Candidates from crystals of space group R-3 with a target Young's modulus

One candidate at a time, the Young's modulus of 10 crystals of space group R-3 is calculated with CHGNet 0.3.0 in the chgnet package until one comes to 75 GPa, within 3 GPa.

The mean nearest-neighbour distance of each candidate is known from previous calculations:

| candidate | mean nearest-neighbour distance (Å) |
|---|---|
| NaSbO3 | 2.0789 |
| KSbO3 | 2.1423 |
| Li2TaSbO6 | 2.0032 |
| TiNiO3 | 1.9165 |
| Na2VOsO6 | 2.0034 |
| Na2TaOsO6 | 2.0568 |
| Si | 2.3391 |
| Sr3TeO6 | 2.1254 |
| Y2ZnNiO6 | 1.9733 |
| Mn3SO6 | 1.8568 |

Earlier results for crystals of space group R-3 show that those with a larger mean nearest-neighbour distance mostly have a lower Young's modulus. This guides the choice.

The first candidate is Y2ZnNiO6, with a calculated Young's modulus of 125 GPa. To bring the value down, Sr3TeO6 is taken next, with a larger mean nearest-neighbour distance of 2.1254 Å. It gives 99 GPa. The result exceeds the target. Next is a crystal with a larger mean nearest-neighbour distance, KSbO3 (2.1423 Å), which gives 73 GPa. It matches the target of 75 GPa. Search complete after three runs.